## Selection from crystals that contain chlorine by minimum direct gap

Calculations with HSE06@PBE in GPAW were used to find, among 11 crystals that contain chlorine, one whose minimum direct gap is 2.84 eV, within 0.10 eV. One candidate was calculated at a time. Before these calculations, the structures were relaxed with PBE. The following table lists the mean atomic mass of each candidate, as already known:

| candidate | structure | mean atomic mass (u) |
|---|---|---|
| Li6S2ICl | P4/mmm | 26.8 |
| MgZnCl4 | Cmmm | 38.6 |
| YBi2ClO4 | P4/mmm | 75.8 |
| CsTlPtBr3Cl3 | R3m | 97.6 |
| Na4AgCl5 | Immm | 37.7 |
| CsInCl2 | Cmcm | 79.7 |
| Ba2CaCl6 | I4/mmm | 58.6 |
| Ba3CaCl8 | Pm-3m | 61.3 |
| CdHgPCl | Pmm2 | 94.9 |
| Na2HCl | R-3m | 20.6 |
| Cs2YAgCl6 | Fm-3m | 67.5 |

Earlier results for crystals that contain chlorine show that those with a higher mean atomic mass mostly have a smaller minimum direct gap, and this was used to guide the choice of candidates.

1. First, Na4AgCl5 was calculated, with a result of 4.56 eV.
2. The result exceeded the target, and Cs2YAgCl6, whose mean atomic mass was 67.5 u, was chosen for its higher mean atomic mass. It gave 5.85 eV.
3. For Cs2YAgCl6, the result went the wrong way, which shows that the mean atomic mass does not decide everything. The search was continued from there. To bring the result down, CsTlPtBr3Cl3 was taken next, as its mean atomic mass of 97.6 u is higher. It gave 2.75 eV.

This agrees with the target of 2.84 eV within the tolerance, and the search was concluded with this crystal. In total, three runs were made.